Ionisation energy of Zn2BeSeS2 (Imm2) as a function of thickness of a film with (010) faces

For Zn2BeSeS2 (Imm2), we look for the thickness of a film with (010) faces at which the ionisation energy equals 5.887 eV within a tolerance of 0.009 eV. The answer is found by running r2SCAN calculations in GPAW 26.7.0 at several settings. Calculations in this data set can be run only at 5.6, 11.1, 16.7 and 22.2 Å, and no intermediate settings are available.

The first run, at 16.7 Å, gives 6.061 eV.

The value is above the target. Since one run alone does not tell in which direction to go, a second one follows at 11.1 Å, giving 6.056 eV.

That step moved toward the target without reaching it. Going further in the same direction, the run at 5.6 Å gives 5.893 eV.

This is within the tolerance of the target, so the search ended here after three runs.